The question is at which share of Si replaced by Ge the lattice parameter a of Si4SnC5 (I-4m2) reaches 3.20 Å, within 0.01 Å. It is answered by PBE calculations in GPAW 26.7.0. The runs are restricted to 0, 25, 62.5, 87.5 and 100 %.

At 87.5 %, a value of 3.31 Å is found in the first run.

This is too high, and with one run it is not yet known which way to go. A second run is made at 62.5 %, giving 3.28 Å.

The search is continued in the same direction, to 0 %. This gives 3.19 Å.

The result lies close enough to the target, and no further runs are needed. In total, three runs were made.

By interpolation between runs, the exact value of 3.20 Å corresponds to about 6.9 %.